Which of 10 crystals that contain aluminium has a bulk modulus within 6.0 GPa of 125.9 GPa? Candidates are calculated one by one with MACE-MPA-0 in MACE. The following values of the volume per atom come from earlier calculations on the candidates.

```
candidate   structure  volume per atom (Å³)
InAlSb2           R3m                32.883
Nb2AlGa5         Cmmm                15.669
Al4Ge            R-3m                25.200
Al2Pd9Ge       P4/mmm                15.132
YScAl2O6        Fm-3m                 9.913
Ti2AlGa        P4/mmm                15.907
AlFeO3            R32                 9.690
TiAlCu           I4mm                14.387
HfAl3      Cu3Au type                16.890
AlW2         P4_2/mnm                15.292
```

The candidates are crystals that contain aluminium. For such crystals that contain aluminium, earlier results link a larger volume per atom with a lower bulk modulus in most cases. The choice relies on this link.

1. The first candidate is Al4Ge, with a bulk modulus of 47.9 GPa.
2. The result is too low, so the next candidate has a smaller volume per atom: HfAl3, at 16.890 Å³. It gives 116.3 GPa.
3. On a linear estimate, the target corresponds to a volume per atom of about 15.724 Å³. Among the candidates not yet tried, Nb2AlGa5 is closest with 15.669 Å³. Its result is 146.2 GPa.
4. The value exceeds the target, so the search moves to a larger volume per atom. Ti2AlGa, at 15.907 Å³, gives 125.5 GPa.

This crystal meets the target, which ends the search.